Finding the pressure that gives YNbO4 (Cmmm) a chosen mean nearest-neighbour distance

For YNbO4 (Cmmm), the task is to find the pressure at which the mean nearest-neighbour distance equals 2.0500 Å to within 0.0020 Å. The runs below are MACE-MPA-0 calculations done in MACE. The runs can only be made at the following settings: 0, 3, 6 and 12 GPa.

The first run, at 6 GPa, gives 2.0331 Å. At this point the value is too low. It is known that pressure usually brings the atoms closer together, so the search moves to 3 GPa. The result there is 2.0415 Å.

A straight line through the last two runs reaches the target at about 0.0 GPa. The nearest available setting is 0 GPa, which gives 2.0503 Å. This meets the tolerance, and the search finishes.